Out of 11 crystals that contain selenium we seek one whose band gap is 2.11 eV to within 0.10 eV, computing the band gap for one candidate at a time with TASK in GPAW. Before these calculations, the crystal structures had been relaxed with PBEsol. The table gives the known mean atomic mass of all candidates.

| candidate | mean atomic mass (u) |
|---|---|
| ZnBeSe2 (P3m1) | 58.1 |
| Zn2HgTe2Se (I-4m2) | 110.9 |
| BeCd2SeS2 (Imm2) | 62.8 |
| Cd2HgTe2Se (I-4m2) | 126.6 |
| CdSe (wurtzite) | 95.7 |
| ZnHgTeSe (Pmm2) | 118.1 |
| Hg2TeSe (P3m1) | 151.9 |
| GeSnSeS (R3m) | 75.6 |
| ZrSe2 (P4_2/nmc) | 83.1 |
| Zn4Te2SeS (Amm2) | 78.5 |
| Ge2Bi2Te3Se2 (Cm) | 122.7 |

The choice of candidates is guided by a trend seen in earlier results for crystals that contain selenium: where the mean atomic mass is higher, the band gap is mostly smaller. Candidate 1 is Cd2HgTe2Se, giving 1.05 eV. The value is too low, so the search turns to a lower mean atomic mass: CdSe, at 95.7 u, gives 2.09 eV. This crystal is the one that was looked for, so the search ends here.